## Finding the strain along [11-20] under uniaxial stress that gives SiGeSn (P3m1) a chosen volume per atom

Calculations in UPET 0.3.1 with PET-OMAD-S are used here. They should find the strain along [11-20] under uniaxial stress at which SiGeSn (P3m1) reaches a volume per atom of 25.21 Å³, within 0.02 Å³. We may pick from -3, -2, -1 and 0 %. No other setting can be run.

First try: 0 %. This gives 25.46 Å³. Our value is too high. Because stretching a crystal usually gives it more volume, the search moves toward -1 %. That run gives 25.34 Å³. The linear estimate from the last two runs is -2.1 %. Nearest to that is -2 %, which gives 25.22 Å³. Close enough. The target of 25.21 Å³ is reached, and the search ends after three runs.